# Screening crystals that contain gold for a target mean nearest-neighbour distance

I have 9 crystals that contain gold to choose from, and I want one with a mean nearest-neighbour distance of 2.12 Å within 0.03 Å. I compute the mean nearest-neighbour distance for one candidate at a time, with r2SCAN+D3(BJ) in VASP 6.6.1. The following table lists the known mean atomic mass for each candidate.

| candidate | mean atomic mass (u) |
|---|---|
| AuSbF4 (Cmmm) | 65.79 |
| BaIn2AuGe (I4mm) | 127.31 |
| AlAuS2 (I-42d) | 72.02 |
| AuO2F6 (P-1) | 38.11 |
| AuCl3 (P2_1/c) | 75.83 |
| Ca2AuP (Heusler) | 77.03 |
| AuBiCl4 (Cmmm) | 91.29 |
| Cs2AgAuO2 (Amm2) | 100.44 |
| Ag3Au (Cu3Au type) | 130.15 |

To choose the next candidate, I relied on earlier results for crystals that contain gold: in these, a higher mean atomic mass mostly comes with a larger mean nearest-neighbour distance.

1. I started with Ag3Au. Its mean nearest-neighbour distance comes out as 2.88 Å.
2. The value is above the target. I therefore chose AuCl3, with its lower mean atomic mass of 75.83 u, and got 2.28 Å.
3. Drawing a straight line through the two latest results suggests a mean atomic mass of roughly 61.34 u. The closest remaining crystal is AuSbF4, at 65.79 u, which yields 2.22 Å.
4. A straight line through the last two results puts the target at a mean atomic mass of about 49.06 u. Of the remaining candidates, AuO2F6 comes nearest (38.11 u), and it gives 1.75 Å.

The search ends here without a match. Going by my results and the rule that guided the search, the wanted crystal should have a mean atomic mass from 38.11 u to 65.79 u. None of the untried candidates lies in that interval. The nearest I came was 2.22 Å, for AuSbF4.